## Selection among crystals of space group Pmmm that contain oxygen by band gap

A crystal is sought among 11 crystals of space group Pmmm that contain oxygen whose band gap lies within 0.100 eV of 0.711 eV. The candidates are calculated in turn with LDA, run in GPAW. Structural relaxation preceded the calculations and was done with r2SCAN.

The search is guided by the mean atomic mass, which is known for all candidates:

```
candidate   mean atomic mass (u)
W3MoO12                       52
TiSi2SnO8                     29
SiGeO4                        27
SrCaTiSnO6                    39
HfTi2NbO8                     41
TiGeO4                        31
GeSn3O8                       46
SnSiO4                        35
GeSnO4                        43
HfNb3O8                       49
BaSrTiSnO6                    49
```

For crystals of space group Pmmm that contain oxygen, earlier results suggest that a higher mean atomic mass usually comes with a smaller band gap, so the choice follows that trend.

1. For SnSiO4, chosen first, the result is 1.782 eV.
2. The result is above the target. The next candidate should have a higher mean atomic mass, and GeSnO4 (mean atomic mass 43 u) gives 0.782 eV.

Its result lies within the tolerance, so this is the crystal that was looked for.